Determination of the biaxial strain in the (11-20) plane at which AlSb (wurtzite) attains a given strain normal to the plane

At what biaxial strain in the (11-20) plane does the strain normal to the plane of AlSb (wurtzite) come to -0.34 %? A result within 0.07 % is accepted, and each run is made with WC in SIESTA. It is assumed that runs are possible at -1, -0.5, +0.5 and +1 % and at no other settings.

A first run is made at +1 %, and a value of -0.65 % is obtained. It is known that a crystal that is stretched in a plane usually gets thinner across it. With the current value too low, the setting is therefore moved to +0.5 %, and -0.33 % is obtained. With -0.33 % at +0.5 %, the result lies within the tolerance, and the search is ended after two runs.